The pressure at which the volume per atom of NaMoS3 (cubic perovskite) reaches 21.00 Å³, within 0.06 Å³, is sought by calculations with rSCAN in GPAW. Calculations can be carried out at 0, 1.5, 3 and 6 GPa and at no other settings.

The initial calculation is performed at 6 GPa and yields 19.80 Å³. The value obtained so far is too low. Since pressure lowers the volume per atom, 1.5 GPa was run next, and 20.66 Å³ was obtained. A linear estimate from the last two runs places the target at about −0.3 GPa. The run is made at 0 GPa, the nearest available setting, and gives 21.00 Å³. With this, 21.00 Å³ is reached within the tolerance, and no further setting is tried.